Calculations with r2SCAN in the unnamed plane-wave code were used to find the share of Ta replaced by Nb at which Ta2O5 (Pbam) has a lattice parameter c of 3.564 Å, within 0.001 Å. The answer has to be looked for among 0, 25, 50, 75 and 100 %, since runs are possible at these settings only.

At 75 %, the first run gave 3.550 Å. Too low a value was obtained, and one run does not show which way to go. A second run at 25 % gave 3.559 Å.

The step brought the value closer, but not close enough, so 0 % was tried next, further in the same direction. It gave 3.564 Å. This lies within the tolerance, and the search was stopped after three runs.